For BaSrZr2O6 (Amm2), the biaxial strain in the (010) plane is sought at which an in-plane stress of 4.4 GPa is obtained, with a tolerance of 0.8 GPa. All runs were carried out with PBE in VASP. Only the settings -3, -1.5, +1.5 and +3 % could be sampled in the runs.

The first calculation, at −1.5 %, gives −4.6 GPa.

It is known that more stretching needs more tensile stress. With the value so far too low, +3 % was therefore calculated next, giving 7.0 GPa.

A straight line through the last two results reaches the target at about +2.0 %. The nearest available setting, +1.5 %, gives 3.8 GPa.

Since the deviation from 4.4 GPa is within the tolerance, this setting was accepted and the search was terminated after three runs.